Which of 9 crystals that contain magnesium has a minimum direct gap of 1.4 eV, within 0.1 eV? The minimum direct gap is calculated for one candidate at a time with AM05 in Quantum ESPRESSO 7.5. The structures used here are those obtained from an earlier relaxation with PBEsol.

Each candidate is listed below together with its known mean atomic mass.

```
candidate	mean atomic mass (u)
MgO (wurtzite)	20.15
Mg2Cd4Te3Se3 (P3m1)	93.16
Mg3Se2S (I-4m2)	43.82
Mg2GeO4 (spinel)	26.46
Mg6TeSe4S (P3m1)	51.78
Mg2SiSnN4 (I-4)	31.43
MgPbO2 (P4/nmm)	65.88
MgZnO2 (P3m1)	30.42
Mg4TeS3 (P3m1)	40.12
```

Earlier results for crystals that contain magnesium show that those with a higher mean atomic mass mostly have a smaller minimum direct gap. This relation guides the choice of the next candidate. Calculation begins with MgZnO2, which gives 1.8 eV. The last value being too high, Mg4TeS3 follows, with a higher mean atomic mass of 40.12 u. It returns 1.4 eV. Since the value is sufficiently close to the target of 1.4 eV, this is the crystal that was being looked for. The search required two runs.